### Matching a required minimum direct gap within crystals that contain zinc

Objective: identify which of 12 crystals that contain zinc has a minimum direct gap of 2.891 eV, within 0.100 eV. The minimum direct gap is calculated with PBEsol in SIESTA, one candidate at a time. Known volumes per atom of the candidates, from earlier calculations, are as follows.

| candidate | structure | volume per atom (Å³) |
|---|---|---|
| Mg2ZnCdO4 | P3m1 | 13.0 |
| Zn6Te3SeS2 | Cm | 24.5 |
| CaZn3O4 | Cm | 13.0 |
| Mg3ZnO4 | R-3m | 9.5 |
| ZnSn2O3 | C2/m | 16.4 |
| MgZn4CdS6 | R3m | 21.1 |
| MgZnO2 | P4/mmm | 9.6 |
| Zn2CdTe3 | P3m1 | 30.6 |
| MgZn5Se6 | P3m1 | 23.6 |
| Zn3Cd2Se2S3 | R3m | 23.2 |
| MgZn2O3 | Imm2 | 11.9 |
| Mg3ZnO4 | Cmmm | 9.6 |

Earlier results for crystals that contain zinc show that a larger volume per atom mostly goes with a smaller minimum direct gap. This guides the choice among crystals that contain zinc.

Zn6Te3SeS2 is calculated first. Its minimum direct gap is 1.027 eV.

Since the value falls short of the target, Mg3ZnO4 (R-3m) is chosen next for its smaller volume per atom of 9.5 Å³. Result: 3.288 eV.

Joining the last two results by a straight line gives a volume per atom of roughly 12.1 Å³ for the target. The closest candidate left is MgZn2O3, with 11.9 Å³. It gives 1.539 eV.

The result is below the target, so the next candidate has a smaller volume per atom: MgZnO2, at 9.6 Å³. It gives 2.834 eV.

This crystal satisfies the requirement, so no further candidates are checked. Total: four runs.